**The volume per atom of CoIrRu2 (P3m1) as a function of biaxial strain in the (0001) plane, and where it hits the target**

This search concerns CoIrRu2 (P3m1): which biaxial strain in the (0001) plane gives a volume per atom of 13.384 Å³, within 0.030 Å³? Each run is a PBE calculation in the unnamed code. The settings available for the runs are -1, 0, +1 and +2 %, and no others.

At +1 %, the first result is 13.565 Å³. Because stretching a crystal usually gives it more volume and the current value is too high, the next setting to try is 0 %. This yields 13.379 Å³.

That is within the tolerance, and the search ends after two runs. If exactly 13.384 Å³ were needed, interpolation between the runs points to about +0.03 %.